### Dependence of the width of the top valence band of WS2 (P6_3/mmc) on pressure

The question was at which pressure the width of the top valence band of WS2 (P6_3/mmc) comes to 1.71 eV, within 0.02 eV. We answered it with PBE+D3(BJ) calculations in the unnamed plane-wave code. Runs can be performed at -2, 0, 0.3, 0.7, 1.5, 3, 5, 7.5 and 10 GPa, and at no other setting.

A first calculation at 0 GPa yielded 1.88 eV. Since one run alone gives no direction and the value was too high, a second run followed at 1.5 GPa. It yielded 1.95 eV. From the last two runs, a linear estimate puts the target at about -3.64 GPa. The run at the nearest setting, -2 GPa, yielded 1.72 eV. This lies within the tolerance of the target value. No further runs are needed.